Choosing the biaxial strain in the (10-10) plane for a target volume per atom in BaAlSiH (P3m1)

The task is to find the biaxial strain in the (10-10) plane at which the volume per atom of BaAlSiH (P3m1) reaches 21.34 Å³, within 0.05 Å³. We answer this with PBEsol calculations in GPAW. Runs can only be done at the following settings: 0, +1, +2 and +3 %.

Our starting point is 0 %, with a result of 20.42 Å³. We know that stretching a crystal usually gives it more volume. With the current value too low, that points towards +1 %, and the run there gives 20.73 Å³. From the last two runs, a linear estimate puts the target at roughly +3.0 %. We run at +3 %, as close as we can get, and obtain 21.33 Å³. The result lies within the tolerance, which completes the search.